### Finding the biaxial strain in the (001) plane that gives Ge3Sn5 (P-43m) a chosen in-plane stress

The question is this. At what biaxial strain in the (001) plane does the in-plane stress of Ge3Sn5 (P-43m) reach 0.98 GPa, within 0.20 GPa? We answer it with PBEsol calculations in VASP. The available settings are -2.4, -1.2, +1.2 and +2.4 %. No others can be run.

At −1.2 %, the starting point, the value is −0.95 GPa. The current value is too low. It is known that more stretching needs more tensile stress. This points towards +2.4 %, which gives 1.68 GPa. A straight line through the last two runs reaches the target at about +1.4 %. The nearest setting available is +1.2 %. It gives 0.88 GPa. This meets the target of 0.98 GPa. We stop here.